Which of 9 crystals of space group C2/m has a minimum direct gap of 0.68 eV, within 0.06 eV? The minimum direct gap is calculated with PBE in VASP 6.6.1, one candidate at a time. For each candidate, the mean atomic mass is available in advance, as shown here.

```
candidate	mean atomic mass (u)
Ag2SiPbS4	72.4
NaLaSn2O6	49.5
Cd3HgO4	75.2
CdPb5Se2S4	119.5
Sc4In3N7	44.5
Ga4GeO8	36.9
Y2Sc2InN5	45.3
SiGe4PbN8	45.6
Zr2PtSnS8	62.7
```

Earlier results for crystals of space group C2/m show that those with a higher mean atomic mass mostly have a smaller minimum direct gap, and this guides the choice among the candidates.

1. Calculated first, Sc4In3N7 has a minimum direct gap of 1.70 eV.
2. The last result lies above the target, which points to a crystal with a higher mean atomic mass. Cd3HgO4, at 75.2 u, produces 0.57 eV.
3. A linear estimate from the last two results gives a mean atomic mass of about 72.2 u. Ag2SiPbS4 is nearest among those left. Its mean atomic mass is 72.4 u, and it gives 0.63 eV.

This is the crystal the search was meant to find, and it took three runs to reach it.